### Finding the strain along [010] under uniaxial stress that gives NiH12N6O4 (C2/m) a chosen volume per atom

We want the strain along [010] under uniaxial stress that brings the volume per atom of NiH12N6O4 (C2/m) to 7.86 Å³. A deviation of up to 0.01 Å³ is accepted. The runs use r2SCAN+rVV10, in VASP. Runs are only possible at 0, +1.2, +2.4 and +3.6 %.

Run one, at +2.4 %, returns 7.94 Å³. The current value is too high. It is known that stretching a crystal usually gives it more volume. This points towards 0 %, which gives 7.82 Å³. On a straight line through the last two results, the target lies at about +0.8 %. At +1.2 %, the nearest available setting, we get 7.86 Å³. That is close enough to 7.86 Å³. The search stops after three runs.

The following table gathers the runs just described. The order is that in which they were made.

| strain (%) | volume per atom (Å³) |
|---|---|
| 2.4 | 7.94 |
| 0 | 7.82 |
| 1.2 | 7.86 |